We look for a crystal among 10 crystals of space group R-3m that contain carbon whose Fermi velocity is 5.201 ×10⁵ m/s, to within 0.100 ×10⁵ m/s. Each candidate is calculated separately with SCAN, using VASP. The calculations used structures that had first been relaxed with PBE. The following table gives the known mean atomic mass of the candidates.

| candidate | mean atomic mass (u) |
|---|---|
| Zr2CN | 52.1 |
| ZrWC2 | 74.8 |
| ZrMoC2 | 52.8 |
| TaMoC2 | 75.2 |
| Hf2CN | 95.7 |
| In2TeC | 92.3 |
| ZrVC2 | 41.5 |
| Ti2CN | 30.4 |
| TaVC2 | 64.0 |
| HfTaC2 | 95.9 |

Earlier results for crystals of space group R-3m that contain carbon show that those with a higher mean atomic mass mostly have a higher Fermi velocity. This guides the choice of the next candidate.

Run 1: ZrVC2, which gives 4.158 ×10⁵ m/s.

That is too low, so a crystal with a higher mean atomic mass is next: ZrMoC2, with a mean atomic mass of 52.8 u. It gives 5.264 ×10⁵ m/s.

The search is complete: this is the crystal we were after, found after two runs.